## The pressure at which W3MoS8 (Imm2) reaches a target lattice parameter c

The question here is which pressure sets the lattice parameter c of W3MoS8 (Imm2) to 5.3882 Å, within 0.0050 Å, and we answer it with rev-vdW-DF2 calculations in Quantum ESPRESSO. Calculations are possible at 0, 2, 4 and 8 GPa and at no intermediate or further settings.

The first run, at 0 GPa, gives 5.4947 Å.

The current result is too high. It is known that pressure usually shortens the lattice parameters. The search accordingly steps to 4 GPa, where the value becomes 5.4388 Å.

A linear estimate from the last two runs places the target near 7.6 GPa. We run at 8 GPa, the closest setting available, and obtain 5.3898 Å.

This lies within the tolerance of the target, so the search ends.